For Cu2Ag3AuSn2 (Amm2), we search for the biaxial strain in the (001) plane that gives a volume per atom of 16.76 Å³ within 0.01 Å³. The calculations use PBEsol in VASP 6.6.1. The available settings are -2.25, -1.5, -0.75 and 0 %, and no others.

We start at 0 % and obtain 16.91 Å³. The value so far is too high. Since stretching a crystal usually gives it more volume, the next run moves to −0.75 %, which gives 16.84 Å³.

A straight line through the two latest results crosses the target near −1.61 %. We therefore calculate at −1.5 %, the nearest setting, and get 16.76 Å³. The result meets the target within the tolerance, and the search stops after three runs.